## Searching crystals that contain oxygen for a target mean nearest-neighbour distance

We look for a crystal among 12 crystals that contain oxygen with a mean nearest-neighbour distance of 2.19 Å. A result within 0.02 Å counts. Each candidate is calculated on its own with PBEsol in Quantum ESPRESSO.

The following table lists the mean atomic mass of the candidates, which is already known.

```
candidate  structure  mean atomic mass (u)
Ba2ZrTaO6      Fm-3m                 64.28
Ag2CO3          C2/m                 45.96
Nb2PNO          P2/m                 49.36
AlGaO3           R32                 28.94
Ni2SiO4       spinel                 29.92
Si3SnO8         P2/m                 27.58
SiP2O7        P6_3/m                 20.20
LaYH2O4           Pm                 36.73
Al2SiO5         C2/c                 20.26
AlCoO3           R-3                 26.78
MgZn2CdO4       P3m1                 41.43
MgCdSn2O6         R3                 47.01
```

Earlier results for crystals that contain oxygen show a trend. Those with a higher mean atomic mass mostly have a larger mean nearest-neighbour distance. I used this to choose the next candidate.

1. We start with Ni2SiO4. The result is 1.77 Å.
2. This is too low. So we pick a crystal with a higher mean atomic mass: Ba2ZrTaO6, with 64.28 u. It gives 2.20 Å.

That matches the target of 2.19 Å within the tolerance. The search ends with this crystal.